The question here is the share of Si replaced by Sn at which SiGe (zinc blende) attains a mean nearest-neighbour distance of 2.44 Å, within 0.01 Å, and it is answered by calculations with PBEsol in the unnamed plane-wave code. Runs could be performed at 0, 25, 50, 75 and 100 % and at no other settings.

The first run, at 75 %, gives 2.52 Å. Since the value is too high and a single run gives no direction, a second one follows at 25 %, yielding 2.44 Å. The result falls within the tolerance, which concluded the search.